The aim here is a density of 8.744 g/cm³ for Fe5Co4Pd (P4/mmm), accurate to 0.010 g/cm³, and the setting to vary is the biaxial strain in the (001) plane. All runs use PBE in VASP. We should keep in mind that runs can only be made at the following settings: -2, -1, 0, +1 and +2 %.

Starting at 0 %, we find 8.621 g/cm³. The value so far is too low. Since stretching a crystal usually lowers its density, the next setting should lie on the side this indicates, and so we take -2 %, which gives 8.737 g/cm³. This is within the tolerance, and the search is complete after two runs.